# Search over biaxial strain in the (001) plane for a specified density of TaNb3C2N2 (I4/mmm)

The task is to find the biaxial strain in the (001) plane at which the density of TaNb3C2N2 (I4/mmm) reaches 9.808 g/cm³, to within 0.020 g/cm³. Calculations with r2SCAN in the unnamed code are used to answer it. Calculations can only be run at the following settings: -1.5, -1, -0.5 and 0 %.

At 0 % the result is 9.696 g/cm³. The result stands too low, and stretching a crystal usually lowers its density. On that basis -1 % is chosen next and gives 9.853 g/cm³.

A straight line through the last two runs reaches the target at about -0.71 %. The nearest available setting is -0.5 %, which gives 9.774 g/cm³. The search ends without a match. Settings -1 % and -0.5 % are adjacent and bracket the target of 9.808 g/cm³, yet both fall outside tolerance. -0.5 % comes closest with 9.774 g/cm³, and linear interpolation places the target at roughly -0.72 %.